WS2 (single layer): mean nearest-neighbour distance against share of S replaced by Se

Aim: find the share of S replaced by Se at which WS2 (single layer) has a mean nearest-neighbour distance of 2.414 Å, within 0.003 Å, using r2SCAN in GPAW 26.7.0. Runs are possible only at 0, 16.7, 66.7, 83.3 and 100 %.

At 16.7 %, the first run gives 2.422 Å. The result is too high. To find the direction, a second run is made at 66.7 %, which gives 2.463 Å. Drawing a straight line through the last two results puts the target near 7 %. The closest available setting is 0 %, which gives 2.409 Å. Between the neighbouring settings 0 % and 16.7 % the result crosses the target 2.414 Å, yet both miss the tolerance. 0 % is the closest, at 2.409 Å, and a straight line between the two results meets the target at roughly 6 %.